At what pressure does Zn2GaSi (Heusler) reach a lattice parameter a of 6.240 Å, to within 0.010 Å? Calculations with PBE in Quantum ESPRESSO answer this. Any answer must be taken from the settings that can actually be run, which are 0, 4, 8 and 12 GPa.

The search begins with a run at 0 GPa, giving 6.450 Å.

The current value is too high. It is known that pressure usually shortens the lattice parameters, so 4 GPa is the sensible next step. The run at 4 GPa gives 6.332 Å.

A straight line through the last two runs reaches the target at about 7.1 GPa. The nearest available setting is 8 GPa, which gives 6.239 Å.

This meets the target of 6.240 Å within the tolerance, so no further runs are needed.